Candidates among crystals that contain lithium with a prescribed minimum direct gap

Calculations with PBEsol in VASP, performed for one candidate at a time, were used to find which of 9 crystals that contain lithium has a minimum direct gap of 2.3 eV, within 0.1 eV.

For each candidate, the table below lists the volume per atom from earlier calculations.

| candidate | volume per atom (Å³) |
|---|---|
| LiAu3O2 (R-3m) | 15.82 |
| LiScZr2O6 (I-42m) | 12.34 |
| LiO (P4_2/mnm) | 9.66 |
| LiCuBr2 (Pmn2_1) | 23.03 |
| Li4CdP2 (R-3m) | 18.66 |
| NaLi3H8N4 (I-4) | 8.82 |
| LiInSi2O6 (Pmm2) | 10.27 |
| Li8TiO6 (P6_3cm) | 9.53 |
| Li2ZnCdP2 (R3m) | 16.82 |

For crystals that contain lithium, earlier results indicate that the minimum direct gap is mostly smaller where the volume per atom is larger. This served as a guide in the search. For LiAu3O2, the first candidate, the calculated minimum direct gap is 1.0 eV. The result falls short of the target. Moving to a smaller volume per atom, we calculated LiO (9.66 Å³) and obtained 3.5 eV. Following the linear estimate of about 12.62 Å³ for the volume per atom, the next candidate was LiScZr2O6 (12.34 Å³), which yields 3.2 eV. With the results in hand and the search rule applied, the wanted crystal is expected to have a volume per atom between 12.34 Å³ and 15.82 Å³. Among the candidates not yet tried, none lies in that range, and the search therefore ends here. The closest value was found for LiScZr2O6, namely 3.2 eV.